# Volume per atom of TaNbAl6 (C2/m) as a function of pressure

At which pressure does TaNbAl6 (C2/m) attain a volume per atom of 14.817 Å³, to within 0.040 Å³? This was determined from LDA calculations performed with SIESTA. Calculations are available only at the following settings: 0, 2, 4 and 8 GPa.

The first setting, 0 GPa, gives a value of 15.196 Å³.

Because pressure lowers the volume per atom, a value that is too high indicates on which side the target lies. The next run was therefore made at 4 GPa and yielded 14.795 Å³.

This agrees with the target of 14.817 Å³ within the tolerance, and the search ends after two runs.

By interpolation, the setting that would give exactly 14.817 Å³ is estimated at about 3.78 GPa.